We search 8 crystals of space group P4/nmm that contain nitrogen for a formation energy of -1.00 eV/atom, allowing 0.01 eV/atom. The candidates are calculated one after another with LDA, using VASP. Earlier calculations give the mean nearest-neighbour distance of each candidate, as listed in the table below.

<table>
<tr><th>candidate</th><th>mean nearest-neighbour distance (Å)</th></tr>
<tr><td>TiTaN</td><td>2.12</td></tr>
<tr><td>TiV2N</td><td>2.09</td></tr>
<tr><td>TaNbN</td><td>2.19</td></tr>
<tr><td>TaAlN</td><td>2.28</td></tr>
<tr><td>TaMoN</td><td>2.16</td></tr>
<tr><td>LaNiBN</td><td>1.86</td></tr>
<tr><td>TiVN</td><td>1.96</td></tr>
<tr><td>TiTa2N</td><td>2.20</td></tr>
</table>

Among crystals of space group P4/nmm that contain nitrogen, a larger mean nearest-neighbour distance mostly goes with a higher formation energy, according to earlier results. We use this to choose the next candidate.

For the first candidate, TiTaN, the calculation gives -1.06 eV/atom. Since the value is too low, we choose TaMoN, whose mean nearest-neighbour distance is larger, at 2.16 Å. Its result is -1.05 eV/atom. The value falls short of the target, which points to a crystal with a larger mean nearest-neighbour distance. TiTa2N has 2.20 Å, and its calculation gives -1.00 eV/atom. Since this result lies within the tolerance, this crystal is the one sought.